### Setting the mean nearest-neighbour distance of BaSnO3 (cubic perovskite) through the choice of strain along [001] under uniaxial stress

The aim is the strain along [001] under uniaxial stress that brings the mean nearest-neighbour distance of BaSnO3 (cubic perovskite) to 2.2549 Å, within 0.0006 Å. Calculations with PET-OMat-S in UPET 0.3.1 answer this. Computations were restricted to -1.5, -1, -0.5 and 0 %.

At 0 %, the first run yields 2.2681 Å. Because stretching a crystal usually moves its atoms apart, a value that is too high calls for -0.5 %. This gives 2.2637 Å.

A straight line through the last two runs reaches the target at about -1.50 %. The nearest available setting, -1.5 %, gives 2.2552 Å. The result matches the target of 2.2549 Å within tolerance, and no further runs are needed.